We searched 13 crystals of two elements for one with a minimum direct gap of 4.3 eV, within 0.1 eV, computing the minimum direct gap of each candidate in turn with PBE in SIESTA 5.4.2. The crystal structures had been relaxed beforehand with r2SCAN. The mean atomic mass, already known for every candidate, is listed below.

| candidate | structure | mean atomic mass (u) |
|---|---|---|
| AgBr | Cmcm | 93.9 |
| AlAs | zinc blende | 51.0 |
| SiO2 | P3_221 | 20.0 |
| MgO | zinc blende | 20.2 |
| Sc2O3 | Pna2_1 | 27.6 |
| SiGe11 | Cm | 68.9 |
| Al2O3 | R3m | 20.4 |
| Cs2S3 | Cmc2_1 | 72.4 |
| SnC | wurtzite | 65.4 |
| BaSe2 | C2/c | 98.4 |
| SnC | zinc blende | 65.4 |
| YN | rock salt | 51.5 |
| Si3N4 | Fd-3m | 20.0 |

For crystals of two elements, earlier results show a smaller minimum direct gap mostly where the mean atomic mass is higher, so this trend guides the search. Starting with Cs2S3, we obtain 1.5 eV. Too low, so a lower mean atomic mass was needed next. Al2O3, with a mean atomic mass of 20.4 u, yields 4.3 eV. Al2O3 meets the target with 4.3 eV, after two runs in total.